Which of 9 crystals of three elements has a band gap of 0.61 eV, within 0.07 eV? The band gap is calculated for one candidate at a time with HSEsol+SOC in the unnamed code. The geometries come from an earlier relaxation with PBEsol. Each candidate's mean atomic mass is already available, as listed here.

| candidate | structure | mean atomic mass (u) |
|---|---|---|
| GaAlSb2 | P3m1 | 85.1 |
| Ta3MoN2 | P3m1 | 111.1 |
| Cu2AuSn | P3m1 | 110.7 |
| GaAlN2 | P3m1 | 31.2 |
| ScBN2 | R-3m | 20.9 |
| In2AsP | P-4m2 | 83.9 |
| ScAlN2 | R-3m | 25.0 |
| Ta3NbN2 | P3m1 | 110.6 |
| CdPbO2 | P4/mmm | 87.9 |

Among crystals of three elements, a higher mean atomic mass has mostly gone with a smaller band gap in earlier results, and the search uses this. The calculation for ScAlN2, the first candidate, gives 1.83 eV. To lower the result, we choose In2AsP, whose mean atomic mass of 83.9 u is higher. The calculation gives 0.72 eV. The last two results, joined by a straight line, reach the target at a mean atomic mass of about 89.7 u. Next comes CdPbO2, the closest left at 87.9 u, which gives 0.00 eV. This is too low, so a crystal with a lower mean atomic mass is next: GaAlSb2, with 85.1 u. It gives 0.58 eV. This crystal is therefore the one sought, and the search ends after four runs.